The target is a lattice parameter c of 8.948 Å for BaAl2O4 (P6_322), with an accepted deviation of 0.010 Å. The required share of Al replaced by Ga is found from a series of r2SCAN calculations in the unnamed plane-wave code. Calculations can be performed only at 0, 25, 50, 75 and 100 %.

The initial setting is 75 %, for which the calculation gives 9.070 Å. With the value too high and the direction unknown, the next run is placed at 100 %, where 9.128 Å is found.

From a linear estimate based on the last two results, the target is expected near 22 %. The closest setting that can be used is 25 %, where 8.953 Å is obtained. This is within the tolerance around the target of 8.948 Å, and the search is ended after three runs.